For W (bcc), the strain along [001] under uniaxial stress was varied to bring the volume per atom to 15.63 Å³, within 0.01 Å³. Each run was a PBEsol calculation in the unnamed code. For this question, the available settings were -3, -2, -1 and 0 %, and each run used one of these values.

The search began at 0 %, with a result of 15.69 Å³. At this point the value was too high. From physics, stretching a crystal usually gives it more volume. Following this, -2 % was run next and gave 15.57 Å³. A linear estimate from the last two runs put the target at about -1.0 %. The closest setting available was -1 %, and the run there gave 15.63 Å³. As this was close enough to 15.63 Å³, the search was finished.

All the runs described above are listed in the table below, in the order in which they were carried out.

| strain (%) | volume per atom (Å³) |
|---|---|
| 0 | 15.69 |
| -2 | 15.57 |
| -1 | 15.63 |